The aim here is to identify, among 9 crystals of three elements, a crystal whose estimated Vickers hardness equals 2.9 GPa within 0.1 GPa. Candidates are calculated one after another with PET-MAD-S 1.6 in UPET. Previous calculations supply the following values of the bulk modulus for the candidates.

<table>
<tr><th>candidate</th><th>structure</th><th>bulk modulus (GPa)</th></tr>
<tr><td>GeSn2N4</td><td>P2_1/m</td><td>137.91</td></tr>
<tr><td>Si4GeC</td><td>Imm2</td><td>110.81</td></tr>
<tr><td>AlInP2</td><td>P3m1</td><td>72.17</td></tr>
<tr><td>GeSn14C</td><td>F-43m</td><td>44.33</td></tr>
<tr><td>Ga5Sb3P2</td><td>Imm2</td><td>58.19</td></tr>
<tr><td>GaAlAs2</td><td>P3m1</td><td>67.32</td></tr>
<tr><td>Ga5In2As7</td><td>Cm</td><td>59.65</td></tr>
<tr><td>In2AsP</td><td>P-4m2</td><td>60.17</td></tr>
<tr><td>Al5As2P3</td><td>Imm2</td><td>74.00</td></tr>
</table>

The choice is guided by a trend in earlier results for crystals of three elements: those with a higher bulk modulus mostly show a higher estimated Vickers hardness.

1. The search begins with AlInP2, whose estimated Vickers hardness is calculated to be 5.5 GPa.
2. Being too high, this value points to a crystal with a lower bulk modulus. GeSn14C, with 44.33 GPa, is calculated next and gives 3.0 GPa.

GeSn14C meets the target with 3.0 GPa.